## Screening crystals of the CdI2 type for a specified lattice parameter a

Calculations with EAM in LAMMPS were used to find, among 10 crystals of the CdI2 type, one whose lattice parameter a is 2.87 Å, within 0.03 Å. One candidate was calculated at a time. The following table lists the mean atomic mass of each candidate, as already known:

| candidate | mean atomic mass (u) |
|---|---|
| FeCo2 | 57.9 |
| AgAu2 | 167.3 |
| Co2Pt | 104.3 |
| Al2Pb | 87.1 |
| Co2Ni | 58.9 |
| Co2Pd | 74.8 |
| W2Mo | 154.5 |
| Ni2Pt | 104.2 |
| CuPt2 | 151.2 |
| CoAg2 | 91.6 |

The candidates were chosen with the help of earlier results for crystals of the CdI2 type, in which a higher mean atomic mass mostly goes together with a larger lattice parameter a.

The first candidate taken was FeCo2, and its lattice parameter a came out as 2.51 Å. Too low, so the search moved to a higher mean atomic mass, choosing Co2Pd at 74.8 u. It gave 2.63 Å. The last two results, joined by a straight line, reach the target at a mean atomic mass of about 108.6 u. The candidate nearest to this, Co2Pt (104.3 u), gave 2.61 Å. The rule of thumb did not hold for Co2Pt: its result lies further from the target. So more than the mean atomic mass counts, and further candidates were calculated. To bring the result up, CuPt2 was taken next, as its mean atomic mass of 151.2 u is higher. It gave 2.70 Å. Too low a result was obtained, and the next candidate, AgAu2, was picked for its higher mean atomic mass of 167.3 u. Its result is 2.87 Å. This agrees with the target of 2.87 Å within the tolerance, and the search was concluded with this crystal. In total, five runs were made.